## Locating the biaxial strain in the (010) plane at which Al3InAs4 (Amm2) attains a given mean nearest-neighbour distance

For Al3InAs4 (Amm2), the biaxial strain in the (010) plane is sought at which the mean nearest-neighbour distance equals 2.465 Å to within 0.001 Å. The calculations employ r2SCAN and were run in the unnamed code. The runs are restricted to -1.5, -1, -0.5 and 0 %, and no other settings are available.

The initial run was made at 0 % and produced 2.476 Å. The value obtained so far is too high. Since stretching a crystal usually moves its atoms apart, the next run was made at -0.5 %, which gives 2.471 Å.

A linear estimate from the last two results places the target at about -1.10 %. The run was made at -1 %, the closest setting available, and yielded 2.465 Å. The tolerance is met, and the search is accordingly closed.